Among 11 crystals that contain tellurium, one with a mean nearest-neighbour distance of 2.9930 Å, within 0.0300 Å, is sought. Candidates are calculated one at a time with r2SCAN in VASP 6.6.1.

The mean atomic mass of each candidate is already known:

| candidate | mean atomic mass (u) |
|---|---|
| CdGe2Te3 (P-3m1) | 107 |
| Cd3SnTe4 (Imma) | 121 |
| TiBeTeC (I2_12_12_1) | 49 |
| Mg5TeSeS3 (Imm2) | 42 |
| K2HgSnTe2S2 (Fmm2) | 90 |
| CdHg3Pb2Te4Se2 (Cm) | 150 |
| K3NaTe2O6 (P-3) | 41 |
| MgCdTe2 (P-6m2) | 98 |
| MgZn2CdTe4 (Pmm2) | 97 |
| Ge5Te4S (Cm) | 91 |
| Mg3Zn3TeSe3S2 (Pm) | 58 |

In earlier results for crystals that contain tellurium, mean atomic mass and mean nearest-neighbour distance mostly rise together, a higher mean atomic mass coming with a larger mean nearest-neighbour distance. The next candidate is chosen accordingly.

1. The search starts with Mg5TeSeS3: 2.5172 Å.
2. That is too low, so a crystal with a higher mean atomic mass comes next: Ge5Te4S, with 91 u. It gives 2.7032 Å.
3. The value is too low, so Cd3SnTe4 is tried next for its higher mean atomic mass of 121 u. It gives 3.0357 Å.
4. Linear estimate from the last two results: a mean atomic mass of about 117 u. Next is CdGe2Te3, nearest at 107 u, giving 2.9990 Å.

That meets the target of 2.9930 Å, and the search stops after four runs.